# The volume per atom of Pb2ClOF (Cmme) as a function of the biaxial strain in the (001) plane

The question is at which biaxial strain in the (001) plane the volume per atom of Pb2ClOF (Cmme) reaches 22.4 Å³, within 0.1 Å³. Calculations with PBE in Quantum ESPRESSO 7.5 provide the answer. Only the settings 0, +0.8, +1.6 and +2.4 % can be examined, as the runs are restricted to these values.

Starting at 0 %, the calculation gives 22.0 Å³.

It is known that stretching a crystal usually gives it more volume. As the result so far was too low, the search continued with +0.8 %, yielding 22.3 Å³. That result falls within the tolerance, which brought the search to an end.